### Matching a set density for MnBiO3 (R3m) by varying the biaxial strain in the (11-20) plane

Runs with PBE in VASP are used to determine the biaxial strain in the (11-20) plane at which MnBiO3 (R3m) has a density of 8.30 g/cm³, within 0.02 g/cm³. Runs can be carried out at -3, -2, -1 and 0 %, and nowhere in between.

The search begins at 0 %, which gives 7.98 g/cm³. At this stage the result is too low. It is known that stretching a crystal usually lowers its density, so the search moved to −1 %, which gave 8.09 g/cm³. On a linear estimate from the two latest runs, the target lies near −2.9 %. The nearest setting is −3 %, giving 8.29 g/cm³. This lies within the tolerance, so the search ends here.